Wanted is the biaxial strain in the (010) plane at which the density of SnSiO4 (P2_1) comes to 4.113 g/cm³, give or take 0.005 g/cm³. The answer comes from calculations with SevenNet-l3i5+D3(BJ) in SevenNet. Results can be obtained at -0.5, 0, +0.5 and +1 % only.

A first calculation at 0 % yields 4.077 g/cm³.

So far the value is too low. It is known that stretching a crystal usually lowers its density. This points to -0.5 % as the next setting. The result is 4.112 g/cm³.

The result is close enough to the target. No further runs are needed.